**Which strain along [100] under uniaxial stress gives Nb2W5 (C2/m) the wanted density**

At which strain along [100] under uniaxial stress does Nb2W5 (C2/m) have a density of 16.339 g/cm³, within 0.009 g/cm³? The calculations below, done with PBEsol in GPAW, answer this. The setup allows runs at -1, 0, +1 and +2 % and at no other settings.

Run one, at +1 %: 16.225 g/cm³.

The value so far is too low. Since stretching a crystal usually lowers its density, the next run was 0 %, which gave 16.284 g/cm³.

A linear estimate through the last two runs gives about -0.9 %. -1 % is the nearest setting there, with 16.343 g/cm³.

That is within the tolerance of the target, so the search ends here.